Candidates from a set of 12 crystals that contain gold are calculated in turn, with SevenNet-0 in SevenNet, until one has a maximum zone-centre phonon frequency without LO shift within 10.00 cm⁻¹ of 267.56 cm⁻¹. The mean nearest-neighbour distance of each candidate is known from earlier calculations and is listed below.

```
candidate   structure  mean nearest-neighbour distance (Å)
NaAuCl2        P4/mmm                                 2.65
YAg2AuCl6       Fm-3m                                 2.84
Ag6AuPd        P4/mmm                                 2.91
ThAu2          P6/mmm                                 2.97
K4AgAuBiSb         Cm                                 3.17
GaAu2BC2        P-6m2                                 2.14
K5AuSeC           R3m                                 2.83
AlAuSe2      P6_3/mmc                                 2.48
AlAuTe2          P3m1                                 2.66
K5AuCS            R3m                                 2.79
NiAuPd4Sn2       Pmmm                                 2.80
Au2O3F           R-3m                                 2.12
```

In earlier results for crystals that contain gold, the mean nearest-neighbour distance and the maximum zone-centre phonon frequency without LO shift mostly move in opposite directions: a larger mean nearest-neighbour distance comes with a lower maximum zone-centre phonon frequency without LO shift. The search uses this.

The first candidate is GaAu2BC2. Its maximum zone-centre phonon frequency without LO shift comes out as 879.85 cm⁻¹. A value above the target calls for a larger mean nearest-neighbour distance. The choice is ThAu2, whose mean nearest-neighbour distance is 2.97 Å, and its result is 121.25 cm⁻¹. The last two results, taken on a straight line, point to a mean nearest-neighbour distance near 2.81 Å. The next candidate is therefore NiAuPd4Sn2, at 2.80 Å, which gives 162.66 cm⁻¹. A linear estimate places the target at a mean nearest-neighbour distance of about 2.37 Å. Among those not yet calculated, AlAuSe2 comes closest with 2.48 Å. It yields 342.72 cm⁻¹. A straight line through the last two results puts the target at a mean nearest-neighbour distance of about 2.61 Å. Of the remaining candidates, NaAuCl2 is nearest, with 2.65 Å. It gives 268.66 cm⁻¹. The result matches the target of 267.56 cm⁻¹ within the tolerance. This crystal is the one looked for.